I looked for a volume per atom of 17.8 Å³, within 0.5 Å³, among 14 crystals that contain gadolinium. Each candidate was calculated in turn, using r2SCAN in the unnamed plane-wave code.

Here are the candidates with their known mean atomic masses:

```
candidate           mean atomic mass (u)
Gd3YSc4O12 (Pm)                    46.62
GdIr3 (Cu3Au type)                183.48
Gd2Ti2O7 (Fd-3m)                   47.48
GdAg (CsCl type)                  132.56
GdY3Ga4O12 (Pm)                    44.74
Gd2MnCoPb2 (P-4m2)                140.46
Gd4BiSbO4 (P4/mmm)                102.37
Gd3GaO6 (R3)                       63.75
Gd4BiSbN4 (P4/mmm)                101.58
GdY3Sc4O12 (Pm)                    39.79
GdY3Ti4O12 (Pm)                    40.37
NaGdInHg (P4/nmm)                 123.91
GdMgGa (P-62m)                     83.76
Gd2BiO2 (I4/mmm)                  111.10
```

The choice follows a trend seen for crystals that contain gadolinium: where the mean atomic mass is higher, the volume per atom is mostly larger too. The first run was for NaGdInHg. It gave a volume per atom of 25.3 Å³. The result was above the target. So I went to a lower mean atomic mass and chose Gd2Ti2O7 (47.48 u). That gave 12.0 Å³. The last two results, on a straight line, call for a mean atomic mass near 80.81 u. Among the remaining crystals, GdMgGa is closest with 83.76 u. Its result was 23.0 Å³. From the last two results, a linear estimate suggests a mean atomic mass of about 66.61 u. So I ran Gd3GaO6, whose mean atomic mass of 63.75 u is closest. That gave 13.5 Å³. I stopped the search after four runs. We were aiming at 17.8 Å³, and the crystal did not turn up. From the results and the search rule, its mean atomic mass should be between 63.75 u and 83.76 u. There is no untried candidate in that range. The nearest result was for Gd3GaO6, at 13.5 Å³.